# Searching among crystals that contain platinum for a set value of Debye temperature

This search covers 8 crystals that contain platinum. The target is a Debye temperature of 300.4 K, within 3.0 K. EAM calculations in LAMMPS are run for one candidate at a time. For each candidate, the volume per atom is already available from earlier calculations. These values are collected in the following table.

| candidate | structure | volume per atom (Å³) |
|---|---|---|
| Ag3Pt | Pmmm | 16.0 |
| Al3CuPt | P3m1 | 15.8 |
| NiCu9Pt2 | Cmmm | 11.7 |
| Cu2AgPt | P2 | 13.6 |
| Fe3CoNiPt | Amm2 | 11.6 |
| Fe2Ni8PdPt | P2/m | 11.5 |
| PdPt3 | Cu3Au type | 14.9 |
| Fe2Ni2Pd3Pt | Amm2 | 13.1 |

Earlier results indicate a rule for crystals that contain platinum. Those with a larger volume per atom mostly show a lower Debye temperature. The search relies on this rule.

The search begins with Al3CuPt, which gives a Debye temperature of 178.8 K. The result falls short of the target. So we choose NiCu9Pt2, whose volume per atom is smaller at 11.7 Å³. Its result is 321.0 K. Too high, so we move to a larger volume per atom. The candidate is Fe2Ni2Pd3Pt, at 13.1 Å³. The calculation yields 299.1 K. The tolerance is met by this crystal. The search took three runs in total.